The question is which of 9 crystals that contain scandium has a formation energy of -0.642 eV/atom, within 0.090 eV/atom. We calculate the formation energy for one candidate at a time, with SCAN in VASP. We already know the mean atomic mass of all candidates, as listed here.

```
candidate  structure  mean atomic mass (u)
Sc2PSe          R-3m                    50
YSc2AlO6       P-6m2                    30
ScH2F         P4/mmm                    16
ScV2BrN2       P-6m2                    42
ScIn3O6           Cm                    49
Sc6FeSb2       P-62m                    63
ScGaN2          P3m1                    36
ScAl3O6           Cm                    22
ScAl2InO6         Cm                    31
```

Earlier results for crystals that contain scandium show that those with a higher mean atomic mass mostly have a higher formation energy. This guides the choice of the next candidate.

The first calculation, for YSc2AlO6, gives -3.582 eV/atom. Too low. The next candidate should have a higher mean atomic mass, so we take Sc6FeSb2, whose mean atomic mass is 63 u. Result: -0.588 eV/atom. This crystal is therefore the one we were looking for, and the search ends after two runs.